Selecting among crystals of space group P2_1/c by minimum direct gap

Which of the 12 crystals of space group P2_1/c has a minimum direct gap of 4.18 eV? A result within 0.09 eV is accepted, and the minimum direct gap is obtained for each candidate separately from r2SCAN+D3(BJ)-ATM calculations in the unnamed plane-wave code. Values of mean atomic mass, already available for all candidates, are listed here.

```
candidate      mean atomic mass (u)
C5Br4                            42
NbCl5                            45
ZnH10C10Br4N2                    20
TaNO                             70
H3CF                              7
ZrO2                             41
HfSe2                           112
H2SeC4N                          18
SnH20Se2C8Cl4                    15
C5F4                             15
TeH3C4                           22
HC2                               8
```

The selection is guided by earlier results for crystals of space group P2_1/c, in which a higher mean atomic mass mostly accompanies a smaller minimum direct gap.

For TaNO, taken first, the minimum direct gap comes out as 2.58 eV. As the result is too low, ZrO2 is taken next, its mean atomic mass of 41 u being lower. The calculation gives 4.21 eV. This crystal is therefore the one sought, and the search is ended.